Question: which of these 14 crystals of space group P3m1 that contain sulfur reaches a minimum direct gap of 2.5 eV, within 0.1 eV? I answer it by calculating candidates one by one with PBEsol in GPAW. I took the crystal structures from earlier relaxations with r2SCAN. Known in advance is the mean atomic mass of each candidate, as follows.

```
candidate  mean atomic mass (u)
Zn2BeSe2S                 54.96
CdPbS2                    95.93
ZnCdSeS                   72.21
Zn2SeS                    60.45
HgGeS                    101.76
Zn2BeS3                   39.33
Zn2BeSeS2                 47.14
BaTiS3                    56.28
LiScS2                    29.00
Zn3BeS4                   41.67
Pb4Te2SeS                149.38
ScAgS2                    54.24
Zn4Te2SeS                 78.47
ScCuS2                    43.16
```

Among crystals of space group P3m1 that contain sulfur, a higher mean atomic mass has mostly gone with a smaller minimum direct gap in earlier results, and this guides my choice.

I begin with Zn4Te2SeS and get a minimum direct gap of 0.4 eV. Since that falls short, I pick LiScS2, with the lower mean atomic mass of 29.00 u. Its result is 2.4 eV. This is the crystal I was looking for, found after two runs.